I was looking for one among 14 crystals that contain tin with an effective electron mass of 0.155 mₑ, to within 0.020 mₑ. Each candidate was calculated in turn in SIESTA 5.4.2 using revPBE. The geometries came from an earlier relaxation with PBE. The band gap of each candidate was already known from earlier calculations:

| candidate | band gap (eV) |
|---|---|
| SrSn2PbO6 (I-42m) | 1.3 |
| Si4SnC5 (Imm2) | 0.9 |
| Ba2TiSnO6 (Pmm2) | 1.5 |
| CaTiSnPbO6 (I-4) | 2.4 |
| SnO2 (rutile) | 0.6 |
| ZrHf2SnO8 (I-42m) | 3.6 |
| MgZnSn2O6 (R3) | 1.9 |
| TiSnPb2O6 (Pmm2) | 1.8 |
| BaCaTiSnO6 (I-4) | 2.6 |
| Si7SnC8 (P3m1) | 0.9 |
| SrCaTiSnO6 (I-4) | 2.8 |
| ZrHfSn2O8 (I-4) | 3.0 |
| Zr2PtSnS8 (C2/c) | 0.7 |
| SnC (P3m1) | 0.9 |

In earlier results for crystals that contain tin, the effective electron mass was mostly larger when the band gap was larger, which I used to pick the next candidate. My first pick was ZrHf2SnO8, with a result of 0.928 mₑ. Since the value was too high, I went for Zr2PtSnS8, with a smaller band gap of 0.7 eV. It came out at 0.703 mₑ. That was too high, so I took a crystal with a smaller band gap next: SnO2, with a band gap of 0.6 eV. It gave 0.159 mₑ. That matched the target of 0.155 mₑ within the tolerance, which made this crystal the answer.